Using rev-vdW-DF2 in VASP 6.6.1, we search for the biaxial strain in the (010) plane that brings the density of BN (Fmm2) to 2.235 g/cm³, accepting any result within 0.007 g/cm³. The available settings are -1.5, -0.75, 0, +0.75 and +1.5 %, and any answer must come from this list.

The search begins at −0.75 %, with a result of 2.339 g/cm³. Our current value was too high. Physics helps here: stretching a crystal usually lowers its density. That fixes the side of the next setting, 0 %, and the run there gave 2.303 g/cm³. Drawing a straight line through the last two results puts the target at roughly +1.42 %. The next run was therefore at +1.5 %, the nearest available setting, and gives 2.233 g/cm³. This lies close enough to the target value of 2.235 g/cm³, so no further runs are needed.